**Mean nearest-neighbour distance of Na6CdSn2 (C2/m) as a function of biaxial strain in the (100) plane**

The question is which biaxial strain in the (100) plane brings the mean nearest-neighbour distance of Na6CdSn2 (C2/m) to 3.0022 Å, within 0.0020 Å. It is answered by r2SCAN calculations carried out with VASP. Runs are available at -3, -2, -1 and 0 % and at no intermediate or further settings.

The first run, at 0 %, gives 3.0410 Å.

So far the result is too high. From physics, stretching a crystal usually moves its atoms apart. Accordingly, -2 % was run next, and it gave 3.0140 Å.

A linear estimate from the last two results gives about -2.9 %. The closest setting that can be used is -3 %, and it gives 3.0024 Å.

Since this is close enough to 3.0022 Å, the search is complete.